Adjusting share of Ga replaced by In to reach a chosen mean nearest-neighbour distance in ScAl2Ga3N6 (Cm)

The mean nearest-neighbour distance of ScAl2Ga3N6 (Cm) should come to 1.9370 Å (tolerance 0.0030 Å). The share of Ga replaced by In is varied, and each setting is calculated with PBEsol in VASP 6.6.1. Runs can be done only at 0, 33.3, 66.7 and 100 %.

Beginning with 100 %, the value comes out at 2.0118 Å.

First run used the outermost setting, and the value was too high. That leaves settings on one side only. Next: 33.3 %, which gives 1.9443 Å.

Moving further in the same direction, to 0 %, gives 1.9270 Å.

Search ends without a match. 0 % and 33.3 % are adjacent settings, and 1.9370 Å falls between their results. Neither is within the tolerance. The nearer one is 33.3 %, with 1.9443 Å. Linear interpolation puts the target at about 19 %.